## Matching a target electron affinity within a set of films with (11-20) faces

The task is to find, among 12 films with (11-20) faces, a crystal whose electron affinity is 3.95 eV within 0.05 eV. We use AM05 in SIESTA and calculate one candidate after the other. For the geometry, we used structures that had already been relaxed with PBEsol.

For each candidate, the band gap is known from earlier calculations, as shown in the table.

```
candidate	crystal structure	film	band gap (eV)
ZnHgS2(11-20)	P3m1	3.9 Å	2.669
Ga3AlN4(11-20)	P3m1	4.7 Å	1.541
InAgGe2O6(11-20)	R-3	10.4 Å	1.266
Al2GaIn2As5(11-20)	R3m	6.2 Å	0.358
GeSn4Te4Se(11-20)	R3m	4.3 Å	0.771
ScZn2Te3H(11-20)	P-6m2	9.7 Å	0.579
In2AsN(11-20)	P3m1	3.9 Å	1.567
Al2O3(11-20)	R3m	6.0 Å	4.046
AlInP2(11-20)	R3m	8.0 Å	1.402
NbCuO3(11-20)	R-3c	5.1 Å	1.682
GaCuTeS(11-20)	R3m	6.0 Å	0.319
GaInSb2(11-20)	P3m1	4.4 Å	1.387
```

Earlier results tell us something useful here: among films with (11-20) faces, the electron affinity is mostly smaller when the band gap is larger. The choice of candidates follows this trend. First we calculate ZnHgS2(11-20) and obtain 3.42 eV. Since we are below the target, we move to a smaller band gap and try NbCuO3(11-20), with a band gap of 1.682 eV. This gives 3.93 eV. This lies within the tolerance of the target, so we have found our crystal.